Which of the films with (100) faces has the wanted electron affinity

The aim is to find, among 11 films with (100) faces, one with an electron affinity of 1.200 eV, within a tolerance of 0.200 eV. The calculations use HSE06@PBE in GPAW and are done one candidate at a time. All crystal structures were first relaxed with LDA, and the calculations were then done on those structures. Earlier calculations give the band gap for every candidate, as shown in the following table.

```
candidate      crystal structure                     film  band gap (eV)
HfO2(100)               P4_2/nmc                    8.8 Å           4.91
RbGaHF3(100)                   –    7 Å, H at the surface           7.70
Al3AsP2(100)                Imm2                    5.8 Å           0.99
Al2O3(100)                  C2/m                   17.0 Å           6.29
ZrSi3O8(100)                Cmmm                    8.9 Å           4.00
LiAgS(100)                  Cmcm                    6.8 Å           3.03
SiPbO4(100)               Pmn2_1                    6.0 Å           1.75
Ga3InO6(100)                   –  12 Å, In at the surface           3.87
HfSnO4(100)                 Cmmm                    6.7 Å           3.51
Ag2Se(100)                  Cmcm                    4.5 Å           2.68
RbGaClF3(100)                  –   7 Å, Cl at the surface           6.83
```

In earlier results for films with (100) faces, the electron affinity was mostly smaller when the band gap was larger. The next candidate is chosen with this in mind. Starting with Al3AsP2(100), we obtain 4.940 eV. Since the result exceeds the target, the next choice is HfO2(100), whose band gap of 4.91 eV is larger. It yields 1.318 eV. This crystal is the one the search was for. It took two runs to find it.